**Search for a target change in volume per atom among point defects in crystals that contain selenium**

Among 12 point defects in crystals that contain selenium, I want the one whose change in volume per atom comes to 2.506 % within 0.300 %. The change in volume per atom is calculated with PBEsol in VASP 6.6.1, candidate by candidate. Table of distance to the site's neighbours for the candidates, taken from earlier calculations:

| candidate | crystal structure | defect | mean distance to neighbours (Å) |
|---|---|---|---|
| Mg3TeSeS | P3m1 | Sb-doped, cell of 24 atoms | 2.8427 |
| Mg2MnSe3 | Immm | Cl-doped, cell of 36 atoms | 2.8101 |
| Mg3Te2Se | C2/m | 25% Cl | 2.9625 |
| MgZnSe2 | I-42d | Ag-doped, cell of 32 atoms | 2.5848 |
| CdSe | wurtzite | 25% Nb | 2.5467 |
| K4TeSe | R-3m | 25% I | 3.6632 |
| In2CdSe4 | Aem2 | 12.5% Sn | 2.6956 |
| Zn2SeS | P3m1 | 8.33% Sb | 2.5378 |
| ZnSe | wurtzite | N-doped, cell of 36 atoms | 1.9540 |
| MgSe | zinc blende | 3.7% I | 2.9130 |
| TiSn3Se2S6 | Cm | P-doped, cell of 24 atoms | 2.5175 |
| Zn5HgSe6 | Pm | 16.7% Cl | 2.8387 |

Earlier results for point defects in crystals that contain selenium show that those with a larger distance to the site's neighbours mostly have a larger change in volume per atom. I use this to choose the next candidate.

For Zn5HgSe6 with 16.7% Cl, the first candidate, the change in volume per atom is 9.080 %.

Too high. I switch to a smaller distance to the site's neighbours, choosing N-doped ZnSe at 1.9540 Å: -3.669 %.

Linear estimate: a distance to the site's neighbours of about 2.3825 Å. Among the remaining crystals P-doped TiSn3Se2S6 comes closest at 2.5175 Å. It gives 2.382 %.

This crystal meets the target of 2.506 %, and the search is over.